## Worked example: searching crystals that contain niobium for a target maximum zone-centre phonon frequency without LO shift

We are looking for a maximum zone-centre phonon frequency without LO shift of 274.9 cm⁻¹, within 30.0 cm⁻¹, among 15 crystals that contain niobium. The maximum zone-centre phonon frequency without LO shift is calculated for one crystal at a time, with MACE-MPA-0+D3(BJ) in MACE.

From earlier calculations we already know the bulk modulus of every candidate:

```
candidate	structure	bulk modulus (GPa)
NbAlSi2O8	I-4m2	243
NbAg3Te3Se	R3m	26
Sc2TaNbO8	P2	166
Mg4NbAlO8	I-4	86
CsLiNb2O6	R3	49
LaLuNb2O8	C2	137
ScNbSi2O8	I-4m2	210
NbReWS6	Cm	58
Ca2ScNbO6	Pmm2	106
Li3TaNb2O9	Cm	141
NbAu3Se4	P-43m	30
Li2TaNbO6	R-3	147
La2TaNbO8	P2	139
LaNb2AlO8	C2	95
Li2NbBiO6	R-3	127
```

To choose the next candidate, we use a trend from earlier results for crystals that contain niobium: where the bulk modulus is higher, the maximum zone-centre phonon frequency without LO shift is mostly higher too.

First up is NbReWS6, with a result of 408.6 cm⁻¹. Too high a result points to a lower bulk modulus, and NbAg3Te3Se, at 26 GPa, is calculated next, yielding 256.1 cm⁻¹. That matches the target of 274.9 cm⁻¹, so the search ends with this crystal.